The strain along [110] under uniaxial stress is sought at which HgRu2Si (P4/mmm) has a density of 12.16 g/cm³ within 0.01 g/cm³. Each run is a PET-MAD-S 1.6 calculation in UPET. The choice of setting is restricted to -2.4, -1.2, 0, +1.2 and +2.4 %.

First run: 0 %, with 12.27 g/cm³. Because stretching a crystal usually lowers its density, a value that is too high calls for a move to +1.2 %. That setting gives 12.22 g/cm³. By a straight line through the last two results, the target lies at about +2.6 %. Run at the nearest setting, +2.4 %: 12.17 g/cm³. This meets the target within the tolerance, and no further runs are needed.

The runs above are tabulated in the order made.

| strain (%) | density (g/cm³) |
|---|---|
| 0 | 12.27 |
| 1.2 | 12.22 |
| 2.4 | 12.17 |